Which of 9 crystals that contain aluminium has a minimum direct gap of 2.840 eV, within 0.100 eV? The minimum direct gap is calculated for one candidate at a time with r2SCAN in the unnamed plane-wave code. The calculations start from structures relaxed beforehand with PBE. Each candidate's mean atomic mass, known beforehand, is given in the table below.

| candidate | mean atomic mass (u) |
|---|---|
| YAlN2 (C2/m) | 36.0 |
| Al2AsP (Cm) | 40.0 |
| Al2Te3 (P6_1) | 87.4 |
| KAlF4 (I-4m2) | 23.7 |
| YScAl2O6 (P4/mmm) | 28.4 |
| Sc3Al2N5 (Immm) | 25.9 |
| ZnAl6SiN8 (Pm) | 23.0 |
| AlGa2In3N6 (Cm) | 49.6 |
| AlGa2In2As5 (R3m) | 77.1 |

For crystals that contain aluminium, earlier calculations indicate that the minimum direct gap is mostly smaller where the mean atomic mass is higher. The selection of candidates follows this trend.

The first calculation, for AlGa2In3N6, yields 0.915 eV. The value lies below the target, so YScAl2O6, whose mean atomic mass of 28.4 u is lower, is calculated next, giving 2.888 eV. This crystal meets the target within the tolerance and is the one sought, found after two runs.